At which biaxial strain in the (001) plane does the volume per atom of Zr3Hf5N8 (P2/m) come to 11.841 Å³, within 0.020 Å³? This is answered with calculations using MACE-MPA-0 in MACE. At settings other than -2.25, -1.5, -0.75 and 0 %, no runs could be done.

The search begins at 0 %, and the result there is 11.873 Å³.

Up to this point the value was too high. It is known that stretching a crystal usually gives it more volume, so the search moved to −1.5 % and obtained 11.694 Å³.

With the target between the values at −1.5 % and 0 %, the next setting is −0.75 %, which gives 11.782 Å³.

The search ended without a match. Between the adjacent settings −0.75 % and 0 % the result passes 11.841 Å³, but neither setting is within the tolerance. The best is 0 %, with 11.873 Å³, and a straight line between the two points reaches the target at about −0.26 %.